### Screening films with (11-20) faces that contain carbon for a prescribed electron affinity

This search goes through 17 films with (11-20) faces that contain carbon to find an electron affinity of 3.926 eV within 0.100 eV. The calculations use r2SCAN in the unnamed plane-wave code, one candidate at a time. The table below gives the band gap of each candidate. All values come from earlier calculations.

| candidate | crystal structure | film | band gap (eV) |
|---|---|---|---|
| Ge2Sn3C(11-20) | P3m1 | 4.1 Å | 0.6 |
| SiSn2C(11-20) | R3m | 3.8 Å | 0.5 |
| Si3Ge2SnC2(11-20) | P3m1 | 3.6 Å | 1.2 |
| Sc2SeC(11-20) | R3m | 7.6 Å | 1.2 |
| ScGa3C3(11-20) | P-6m2 | 8.6 Å | 0.6 |
| MgCN2(11-20) | P6_3/mmc | 4.9 Å | 3.3 |
| SiC2(11-20) | P3m1 | 5.9 Å | 0.6 |
| Hf2CN4(11-20) | P-3m1 | 7.0 Å | 2.5 |
| Si6GeC(11-20) | R3m | 3.7 Å | 0.7 |
| Si3Ge4C(11-20) | R3m | 3.7 Å | 0.8 |
| GeSn5C4(11-20) | R3m | 7.5 Å | 0.5 |
| Al4C3(11-20) | R-3m | 6.6 Å | 1.7 |
| CdCN2(11-20) | R-3m | 5.3 Å | 2.5 |
| KCaCO3F(11-20) | P-6m2 | 12.9 Å | 4.7 |
| TiSiC2(11-20) | P3m1 | 6.4 Å | 1.1 |
| In2CO(11-20) | P3m1 | 3.7 Å | 0.5 |
| Al8SiSnC4(11-20) | – | 7 Å, Sn at the surface | 0.3 |

For films with (11-20) faces that contain carbon, earlier results link the band gap to the electron affinity. Those with a larger band gap mostly have a smaller electron affinity. The search makes use of this trend.

The first calculation, for Sc2SeC(11-20), gives 2.740 eV.

The result is below the target. A smaller band gap is chosen next: Al8SiSnC4(11-20), with 0.3 eV, which gives 4.009 eV.

This crystal is the one that was sought. Its value matches the target of 3.926 eV within the tolerance.